**Tuning the uniaxial stress of Zr2NbWC4 (C2/m) by strain along [100] under uniaxial stress**

The aim is to find the strain along [100] under uniaxial stress at which the uniaxial stress of Zr2NbWC4 (C2/m) reaches -7.0 GPa, within 0.9 GPa. This is determined by a series of PET-OMat-S calculations in UPET. Calculations are available only at the following settings: -2.4, -1.2, +1.2 and +2.4 %.

Starting at -1.2 %, one obtains -4.5 GPa. The result up to this point is too high. Given that more stretching needs more tensile stress, the setting -2.4 % is examined next. It gives -9.0 GPa. The settings -2.4 % and -1.2 % are neighbours, and the target of -7.0 GPa lies between their results, but neither result is within the tolerance. The closer of the two is -2.4 %, with -9.0 GPa. A linear interpolation between them reaches the target at about -1.9 %.